**Dependence of the band gap of CdZnS2 (P3m1) on biaxial strain in the (10-10) plane**

Calculations with PBE0@PBE in GPAW 26.7.0 are used to find the biaxial strain in the (10-10) plane at which CdZnS2 (P3m1) attains a band gap of 2.795 eV, to within 0.010 eV. The calculations start from structures that had already been relaxed with r2SCAN. Calculations are available only at the settings -2.4, -1.2, 0, +1.2 and +2.4 %.

The first run, at -2.4 %, gives 2.940 eV. The value from the first run, made at the end of the available range, is too high. The search accordingly moves to the settings that remain on one side, beginning with -1.2 %, which gives 2.934 eV. The value moved toward the target without reaching it, and the search continues further at +1.2 %, which gives 2.796 eV. This value lies within the tolerance of the target, so the search stops here.